Using r2SCAN in the unnamed plane-wave code, I searched for the biaxial strain in the (001) plane at which the calculated minimum direct gap of SiGe3Sn2N8 (Cm) equals 1.506 eV to within 0.008 eV. Calculations can be carried out only at the following settings: 0, +0.5, +1 and +1.5 %.

I began at 0 % and obtained 1.612 eV.
Starting from an extreme setting gave a value that was too high. With every remaining setting on one side, +1 % was tried next, and the result was 1.511 eV.
With this value inside the tolerance, I stopped the search after two runs in total.